The mean nearest-neighbour distance of Si5GeC2 (Pmm2) depends on the biaxial strain in the (001) plane. We look for the setting that gives 2.088 Å, within 0.001 Å. Each run uses PET-OMAD-S in UPET 0.3.1. We restrict the search to the settings we can compute, which are -0.5, 0, +0.5 and +1 %.

At -0.5 % the calculation gives 2.084 Å. Our current result is too low. Because stretching a crystal usually moves its atoms apart, we choose 0 % next. That run gives 2.088 Å. The result is within the tolerance, so no further run is needed.